Which of these 10 crystals that contain germanium reaches a band gap of 0.954 eV, within 0.100 eV? Candidates are calculated singly with PBEsol in Quantum ESPRESSO.

Start from mean nearest-neighbour distance, known for each candidate from earlier calculations.

```
candidate,mean nearest-neighbour distance (Å)
GeC (R3m),1.975
HfGeO4 (Pmmn),1.941
Ti4GeSnO12 (C222),1.790
MgSi2GeN4 (I-4),1.870
Cu2HgGeS4 (I-42m),2.301
Zr2TiGeO8 (Cm),1.889
GeSn (F222),2.776
NiPdGe (P-62m),2.478
Ti2V3Ge3 (P6_3/mcm),2.488
ZrSi2GeO8 (Cmm2),1.821
```

Guide: in earlier results for crystals that contain germanium, the band gap is mostly smaller where the mean nearest-neighbour distance is larger. Calculating Zr2TiGeO8 first yields a band gap of 3.211 eV. Too high, so the next pick has a larger mean nearest-neighbour distance: NiPdGe, 2.478 Å, giving 0.000 eV. By a straight line through the last two points, the target needs a mean nearest-neighbour distance near 2.303 Å. Cu2HgGeS4, with 2.301 Å, is closest among the rest and yields 0.000 eV. This is too low, so a crystal with a smaller mean nearest-neighbour distance comes next: GeC, with a mean nearest-neighbour distance of 1.975 Å. It gives 1.906 eV. The results so far and the rule guiding the search place the mean nearest-neighbour distance of the wanted crystal between 1.975 Å and 2.301 Å. No untried candidate lies in this range, so the search ends without a match. The closest result was that of GeC, at 1.906 eV.